### NbWMo2S8 (P-6m2): finding the pressure that gives the wanted volume per atom

Goal for NbWMo2S8 (P-6m2): find the pressure that gives a volume per atom of 17.320 Å³, to within 0.020 Å³. Runs are done in the unnamed plane-wave code at the PBE+D3(BJ) level. The available settings are 0, 0.5, 1 and 1.5 GPa, and no others can be run.

The first setting tried is 0 GPa, which gives 17.642 Å³. Current value too high. As pressure lowers the volume per atom, 1 GPa is the setting to try now. It gives 17.318 Å³. Target reached, and the search ends after two runs.